We look for the pressure at which TiSnS4 (P3m1) has a mean nearest-neighbour distance of 2.4842 Å, within 0.0006 Å, using PBE+D3(BJ) in GPAW 26.7.0. The set of possible settings is limited to 0, 0.5, 1, 1.5 and 2 GPa.

At 0 GPa, the first result is 2.4962 Å. Our value is too high. It is known that pressure usually brings the atoms closer together. Following that, we try 1 GPa and obtain 2.4898 Å.

A straight line through the last two runs reaches the target at about 1.87 GPa. The nearest available setting is 2 GPa, which gives 2.4839 Å. The result lies within the tolerance, and the search is done after three runs.